Our goal is a crystal with an ionisation energy of 5.9 eV, within 0.1 eV, chosen from 11 films that contain oxygen. The calculations use PBEsol in Quantum ESPRESSO, and we run them for one candidate at a time. The table below lists the mean nearest-neighbour distance of each candidate, known from earlier calculations.

| candidate | crystal structure | film | mean nearest-neighbour distance (Å) |
|---|---|---|---|
| SiGeO4(001) | P-42_1m | 5.6 Å | 1.69 |
| TiGeO4(100) | Cmmm | 9.6 Å | 1.86 |
| CdTiO3(10-11) | R-3 | 4.3 Å | 1.88 |
| YCrO3(100) | Pnma | 8.3 Å | 1.98 |
| YIn2Cu3O6(010) | C2/m | 5.1 Å | 1.88 |
| LaYSc2O6(010) | Cm | 6.9 Å | 2.04 |
| Al4GeO8(001) | C2/m | 7.6 Å | 1.79 |
| ZrHfO4(110) | I4_1/a | 5.4 Å | 2.06 |
| CdSnO3(001) | C2/m | 14.1 Å | 2.06 |
| SrO(110) | rock salt | 7.2 Å | 2.36 |
| MgO(110) | rock salt | 6.0 Å | 2.00 |

Earlier results for films that contain oxygen show that those with a larger mean nearest-neighbour distance mostly have a lower ionisation energy. We can use this to guide our choice among the candidates.

Our first choice is LaYSc2O6(010), and the calculation gives 4.5 eV. Since the value is too low, a crystal with a smaller mean nearest-neighbour distance is chosen next. This is CdTiO3(10-11), with 1.88 Å, and it gives 5.9 eV. This matches the target of 5.9 eV, so this crystal is the one we were looking for. The search took two runs.